We have 8 crystals that contain sulfur. We want one with a refractive index of 2.46, give or take 0.01. Each candidate is calculated in turn, using PBE in VASP. Before we start, here is the minimum direct gap of each candidate, taken from earlier calculations.

| candidate | minimum direct gap (eV) |
|---|---|
| NbCu3S4 (P-43m) | 2.08 |
| Mg3Se2S (P3m1) | 2.59 |
| BaTiSO2 (Pm) | 1.76 |
| B2TeS2 (I4_1md) | 1.83 |
| NaYbS2 (R-3m) | 3.27 |
| Mg5Te2SeS2 (I-4m2) | 1.92 |
| ZnS (zinc blende) | 2.02 |
| K2SnAs2S6 (P-3) | 1.30 |

Among crystals that contain sulfur, a larger minimum direct gap mostly goes with a lower refractive index. This guides our choice.

Candidate one is ZnS, with a result of 2.43.

Since the value is too low, a crystal with a smaller minimum direct gap is chosen next. This is Mg5Te2SeS2, with 1.92 eV, and it gives 2.21.

With Mg5Te2SeS2, we got further from the target, not closer. The rule of thumb failed here. Other factors matter besides the minimum direct gap. The search continues. To bring the value up, the next candidate has a smaller minimum direct gap: K2SnAs2S6 (1.30 eV). The result is 2.48.

Too high, so the next pick has a larger minimum direct gap. That is BaTiSO2, at 1.76 eV, and it comes out at 2.45.

We have found the crystal we were looking for. The search is over.